## Search among crystals that contain bromine for a crystal with the wanted effective hole mass

Runs with r2SCAN in VASP are made on 16 crystals that contain bromine, one candidate at a time, to find one with an effective hole mass of 1.311 mₑ to within 0.080 mₑ.

From earlier work, the band gap of each candidate is as follows.

```
candidate,structure,band gap (eV)
BiBr3,P6_3/m,3.044
CsAg2IBrCl,Amm2,2.657
KPbBr3,cubic perovskite,2.037
KAs4BrO6,P6/mmm,3.531
Na2AgSbBr6,Fm-3m,1.019
Cu3AgBr4,P-43m,0.812
CsSnIBrCl,Pmm2,0.703
CsPbIBr2,Amm2,1.787
CsSnIBrCl,Pmmm,0.493
CuBr,zinc blende,0.894
Cs4Pb4I9Br3,Pm,2.824
CsSnBr2Cl,P4/mmm,0.673
CsRbBr2O6,R3m,4.397
KS3Br,R3m,1.838
TlCu2Br3,Cmcm,2.111
Cs2SnPbBr2Cl4,I4/mmm,1.355
```

Earlier results for crystals that contain bromine show that those with a larger band gap mostly have a larger effective hole mass, which guides the choice here.

We begin with Na2AgSbBr6. Its effective hole mass is calculated as 0.319 mₑ. Too low. Moving to a larger band gap, we try CsAg2IBrCl (2.657 eV), which gives 1.190 mₑ. By a linear estimate the target sits at a band gap of about 2.885 eV, so the next candidate is Cs4Pb4I9Br3, with 2.824 eV, the nearest of those left. Result: 1.306 mₑ. This is the crystal we were looking for, so the search stops here.